We sought which of 9 crystals of space group I-42m that contain sulfur has a band gap of 4.259 eV, within 0.200 eV, calculating the band gap one candidate at a time with TASK in GPAW. All calculations were carried out on structures that had been relaxed beforehand using r2SCAN.

Each candidate's mean atomic mass, known in advance, is listed below.

| candidate | mean atomic mass (u) |
|---|---|
| MgAg2SnS4 | 60.87 |
| GaAgHg2S4 | 88.38 |
| Mg2InAgS4 | 49.94 |
| Cu2HgSnS4 | 71.83 |
| TiCu2HgS4 | 62.97 |
| CdCu2SiS4 | 49.48 |
| Cu2HgGeS4 | 66.07 |
| KMg2InS4 | 41.35 |
| LiMg2InS4 | 37.33 |

Since earlier results for crystals of space group I-42m that contain sulfur show that a higher mean atomic mass mostly goes with a smaller band gap, the candidates are chosen with this in mind.

1. The search starts with GaAgHg2S4, which yields a band gap of 1.177 eV.
2. With the result below the target, we turned to TiCu2HgS4, whose mean atomic mass of 62.97 u is lower, and found 0.546 eV.
3. The result for TiCu2HgS4 runs counter to the rule of thumb and lies further from the target, so the mean atomic mass does not settle the matter by itself. As the result is too low, LiMg2InS4 was taken next because of its lower mean atomic mass, 37.33 u, and it gives 4.354 eV.

As this value agrees with 4.259 eV within the tolerance, this is the crystal sought, and the search ends here.